Which of 13 crystals of space group P4/mmm that contain gold has a volume per atom of 16.9 Å³, within 0.1 Å³? We calculate the volume per atom one candidate at a time with PBEsol in SIESTA.

The following table collects the mean atomic mass, which is known in advance for all candidates.

<table>
<tr><th>candidate</th><th>mean atomic mass (u)</th></tr>
<tr><td>AuPd</td><td>151.69</td></tr>
<tr><td>NbAu3</td><td>170.95</td></tr>
<tr><td>AgAu2N</td><td>128.95</td></tr>
<tr><td>TaAu3</td><td>192.96</td></tr>
<tr><td>AgAuO</td><td>106.95</td></tr>
<tr><td>VZn2Au</td><td>94.67</td></tr>
<tr><td>Mn2CoAu</td><td>91.44</td></tr>
<tr><td>CuAu</td><td>130.26</td></tr>
<tr><td>AgAu</td><td>152.42</td></tr>
<tr><td>Zn2AuRe</td><td>128.49</td></tr>
<tr><td>Cu2AuSn</td><td>110.69</td></tr>
<tr><td>AuPd2Sn</td><td>132.13</td></tr>
<tr><td>Zn2CrAu</td><td>94.93</td></tr>
</table>

Among crystals of space group P4/mmm that contain gold, a higher mean atomic mass has mostly gone with a larger volume per atom in earlier results, which helped direct the search.

The first candidate is AuPd, whose volume per atom comes out as 15.8 Å³. This is too low, so a crystal with a higher mean atomic mass comes next: NbAu3, whose mean atomic mass is 170.95 u. It gives 17.2 Å³. The result is above the target, so AgAu, with a lower mean atomic mass of 152.42 u, is calculated next and gives 16.9 Å³. Its value matches the target of 16.9 Å³ within the tolerance, so this crystal is the one the search was looking for.